I wanted to find the pressure at which MoTe4Br (P-1) has a minimum direct gap of 0.913 eV, give or take 0.008 eV, and used PBE in PySCF to get there. The crystal structures come from a prior r2SCAN+D3(BJ) relaxation. Keep in mind that I can only compute at 0, 1, 2 and 4 GPa.

First I tried 0 GPa. That gives 0.953 eV. With the first run placed at one end of the range of settings and its result too high, all remaining candidates lie on a single side. Among them, 1 GPa comes next, and it gives 0.914 eV. This is close enough to 0.913 eV, so no further runs were needed.